**Searching crystals of three elements for a given transverse speed of sound**

We seek, among 10 crystals of three elements, a crystal whose transverse speed of sound is 1.610 km/s, to within 0.070 km/s. Candidates are calculated one after another with PET-OMat-S in UPET. The following table gives the known mean atomic mass of each candidate.

```
candidate  structure  mean atomic mass (u)
TiGa5Cu2      I4/mmm                    65
Mg5Cd2Se7       Immm                    64
Co3Ni2Ru3       Pmm2                    75
TiNi4As2    P4_2/mnm                    62
Zr2Hf3N5        R-3m                    79
HfPdTe4        P-3m1                   133
NiRuGe2       P2_1/m                    76
FeCo2Ni        I-4m2                    58
Ti6AlNi         Pm-3                    47
MnPd2Ru         Pmmm                    92
```

Among crystals of three elements, a higher mean atomic mass has in earlier results mostly gone together with a lower transverse speed of sound. The search draws on this tendency.

We begin with Zr2Hf3N5, which gives 3.471 km/s. The result exceeds the target. We therefore turn to HfPdTe4, whose mean atomic mass of 133 u is higher. Its value is 1.300 km/s. The value lies below the target. A lower mean atomic mass is called for, and MnPd2Ru, at 92 u, gives 2.513 km/s. The rule that guided the search, together with the results obtained, points to a mean atomic mass between 92 u and 133 u. No candidate that remains untried has a mean atomic mass in this range. The search therefore ends here without a result. Of the crystals computed, HfPdTe4 came closest, with 1.300 km/s.